Which of 11 crystals of three elements has an effective hole mass of 0.312 mₑ, to within 0.050 mₑ, is determined by calculating one candidate after another with LDA in GPAW. The geometries were not relaxed in these calculations but had been optimized earlier with PBE. Values of minimum direct gap from earlier calculations are given below for all candidates.

```
candidate  structure  minimum direct gap (eV)
AlInS3           R-3                    1.253
Mg2ZnO3        P-3m1                    2.951
Pb2TeS            Pm                    0.517
GaInO3           R3c                    1.437
Sc5Ga2N7        C2/m                    0.996
ZrSiC2           R3m                    0.962
SiGeO4       P-42_1m                    2.497
Si3Pb2C5          C2                    1.973
TiSn3O8         Immm                    1.388
GeTeO4          Cmmm                    1.529
PbClF         P4/nmm                    3.167
```

The choice of the next candidate was guided by earlier results for crystals of three elements, according to which the effective hole mass mostly rises with the minimum direct gap.

1. A first calculation is performed for SiGeO4 and yields an effective hole mass of 1.310 mₑ.
2. With the result above the target, ZrSiC2 is selected next for its smaller minimum direct gap of 0.962 eV. This yields 0.810 mₑ.
3. This result is too high, so a crystal with a smaller minimum direct gap is taken next: Pb2TeS, with a minimum direct gap of 0.517 eV. It gives 0.163 mₑ.

The search for a crystal with 0.312 mₑ was ended after three runs. The results indicate that such a crystal should have a minimum direct gap between 0.517 eV and 0.962 eV, yet the untried candidates all lie outside this range. The closest result is that of Pb2TeS, 0.163 mₑ.